For NbN (NiAs type), we ask which biaxial strain in the (0001) plane gives a basal-plane Drude plasma energy of 2.860 eV, with a tolerance of 0.020 eV, and answer it with r2SCAN runs in the unnamed code. Runs can be performed at -2, -1, 0, +1 and +2 %, but not at any intermediate setting.

Starting at 0 %, we obtain 2.895 eV. Too high so far. To see which way to move, we add a run at -2 %, giving 2.749 eV.

We narrow the range between -2 % and 0 % with a run at -1 %, which gives 2.819 eV. Between the neighbouring settings -1 % and 0 % the result passes through 2.860 eV, yet neither run falls within the tolerance. Of the two, 0 % is closer, giving 2.895 eV. Interpolating linearly, we expect the target at roughly -0.5 %.